**Picking one of the crystals that contain iodine by its maximum zone-centre phonon frequency without LO shift**

We have 16 crystals that contain iodine. We want one with a maximum zone-centre phonon frequency without LO shift of 231 cm⁻¹, give or take 7 cm⁻¹. Each candidate is calculated separately with PBE in the unnamed plane-wave code. The table below lists the mean nearest-neighbour distance for each candidate. These values come from earlier calculations.

```
candidate     structure  mean nearest-neighbour distance (Å)
Na3CuI4           P-43m                                 2.83
Cs2LiPb3I9        P-3m1                                 3.40
BaPI                 Cc                                 2.87
Ag3IBr2           P-3m1                                 2.96
Cs2NaPb3I9        P-3m1                                 3.40
Hf2Sn2PI           P4mm                                 2.88
LiI            wurtzite                                 2.79
Na3SI               R3m                                 2.88
CaZnAsI             R3m                                 2.79
CsAuI3           I4/mmm                                 2.99
Na3LiI4            R-3m                                 3.18
In2Tl2IBr2Cl       P4mm                                 3.27
Cs2RbI3          I4/mmm                                 3.82
CaZnPI              R3m                                 2.73
Sr2CuI2Cl4       I4/mmm                                 2.62
Tl2SnPbI6        P4/mmm                                 3.37
```

Among crystals that contain iodine, earlier results link the two properties. A larger mean nearest-neighbour distance mostly comes with a lower maximum zone-centre phonon frequency without LO shift. That guides the next choice.

First up is In2Tl2IBr2Cl, which gives 107 cm⁻¹. The result is too low, so the next mean nearest-neighbour distance should be smaller. CaZnPI has 2.73 Å. It gives 286 cm⁻¹. Too high. We move to Ag3IBr2, whose mean nearest-neighbour distance is larger at 2.96 Å. That gives 115 cm⁻¹. Below target. We go to LiI, with its smaller mean nearest-neighbour distance of 2.79 Å, and get 291 cm⁻¹. The value is above the target. Next comes a crystal with a larger mean nearest-neighbour distance: Hf2Sn2PI, at 2.88 Å. Its result is 229 cm⁻¹. That is close enough to the target. This crystal is the one, and it took five runs to find.